# Identification of a crystal with a specified band gap among crystals that contain germanium

The search concerns which of 8 crystals that contain germanium has a band gap of 0.95 eV to within 0.06 eV. Candidates are evaluated one by one using PBEsol in the unnamed code.

Below, the candidates are given with the mean nearest-neighbour distance known from earlier calculations.

```
candidate,mean nearest-neighbour distance (Å)
Zr2V2SiGe (P4mm),2.60
IrGeP (Pmn2_1),2.36
Cs2Ag2SiGeO6 (C2),1.96
SiGe (Imm2),2.39
HfSiGe4Sn2O16 (P1),1.76
Ti2NbGe6 (C222),2.65
ZnBeGeSnP4 (I-4),2.25
SiGe2Sn (P-4m2),2.48
```

Earlier results for crystals that contain germanium show that a larger mean nearest-neighbour distance mostly goes with a smaller band gap, and this trend is used to guide the choice of candidates. The first candidate, SiGe2Sn, yields a band gap of 0.00 eV. The result lies below the target, and the next candidate is therefore ZnBeGeSnP4, whose mean nearest-neighbour distance is smaller at 2.25 Å. A value of 0.99 eV is obtained. The target of 0.95 eV is thus met by this crystal, and no further candidates were examined.